I want the biaxial strain in the (001) plane at which the density of MgS (rock salt) reaches 2.58 g/cm³, within 0.01 g/cm³. I calculate it with PBEsol in VASP. Only -3, -1.5, 0, +1.5 and +3 % can be computed, so I stay with those.

I start at 0 %. It gives 2.70 g/cm³. The value so far is too high. Since stretching a crystal usually lowers its density, I moved to +3 %, which gave 2.58 g/cm³. This is close enough to 2.58 g/cm³. The search ends after two runs.